At which biaxial strain in the (0001) plane does the density of ZrTiN2 (R-3m) reach 6.318 g/cm³? A deviation of 0.009 g/cm³ is allowed. The runs use PBE in VASP 6.6.1. The settings at which a calculation may be performed are restricted to -0.8, 0, +0.8 and +1.6 %.

The search begins at 0 %. There the value is 6.375 g/cm³. So far the result was too high. It is known that stretching a crystal usually lowers its density. That pointed to +1.6 % as the next setting. The run gave 6.253 g/cm³. The last two runs give a straight line. That line hits the target at roughly +0.75 %. So the next run is at +0.8 %. It yields 6.314 g/cm³. The target is 6.318 g/cm³, and this is within the tolerance. We stop here.

The next table gathers the runs. Each row is one run, in the order it was made.

```
strain (%)  density (g/cm³)
0                     6.375
1.6                   6.253
0.8                   6.314
```